# Strain along [010] under uniaxial stress as a control on the mean nearest-neighbour distance of Ni3B (Pnma)

For Ni3B (Pnma), we search for the strain along [010] under uniaxial stress that yields a mean nearest-neighbour distance of 2.0114 Å within 0.0005 Å, running r2SCAN calculations in VASP 6.6.1. We restrict the runs to -2.4, -1.2, 0, +1.2 and +2.4 %, and no intermediate settings are computed.

At −2.4 %, the first calculation yields 2.0140 Å. With the first run at the edge of the range and its value too high, every remaining candidate lies on one side. The search turns to −1.2 % and obtains 2.0115 Å. This is within the tolerance of the target value, so the search ends.